# Finding a crystal with a target linear thermal expansion coefficient at 300 K among crystals that contain bismuth

This search runs through 12 crystals that contain bismuth, one PET-OMAD-S calculation in UPET at a time, until a linear thermal expansion coefficient at 300 K of 14.8 ×10⁻⁶/K, within 0.5 ×10⁻⁶/K, turns up.

From earlier calculations, the Debye temperature of each candidate is known. The values are as follows.

\begin{tabular}{lrr}
\hline
candidate & structure & elastic Debye temperature (K) \\
\hline
Ba2Mg4Bi3As & Cm & 204.6 \\
YNiBi & half-Heusler & 286.9 \\
AlBiO3 & R3c & 440.4 \\
Sr5CaBi2N2 & I4/mmm & 297.2 \\
CsBiS2 & R-3m & 213.4 \\
MgPdBi & half-Heusler & 202.5 \\
Mg2Ag2BiSb & P-4m2 & 169.5 \\
TlBiS2 & R-3m & 189.3 \\
BiAsO4 & I4\_1/a & 345.7 \\
LiCdBi & half-Heusler & 178.6 \\
LuBi2BrO4 & P4/mmm & 291.2 \\
BaLiBi & P6\_3/mmc & 190.1 \\
\hline
\end{tabular}

For crystals that contain bismuth, earlier results link the two properties in opposite directions: where the Debye temperature is higher, the linear thermal expansion coefficient at 300 K is mostly smaller. That pattern steers the search.

For TlBiS2, the first candidate, the calculation returns 24.3 ×10⁻⁶/K. Too high. We turn to BiAsO4, whose Debye temperature is higher at 345.7 K, and obtain 9.6 ×10⁻⁶/K. On a straight line, the target sits at a Debye temperature around 290.4 K. We pick LuBi2BrO4, whose Debye temperature of 291.2 K comes closest, and obtain 17.7 ×10⁻⁶/K. Drawing a straight line through the latest two points, we expect the target at a Debye temperature of about 310.7 K. Sr5CaBi2N2, with 297.2 K, is the nearest choice and returns 11.6 ×10⁻⁶/K. For a crystal that meets the target of 14.8 ×10⁻⁶/K, the results and the search rule call for a Debye temperature from 291.2 K to 297.2 K. That is where the search stops, because no untried candidate falls in the range. The closest value so far, 17.7 ×10⁻⁶/K, belongs to LuBi2BrO4.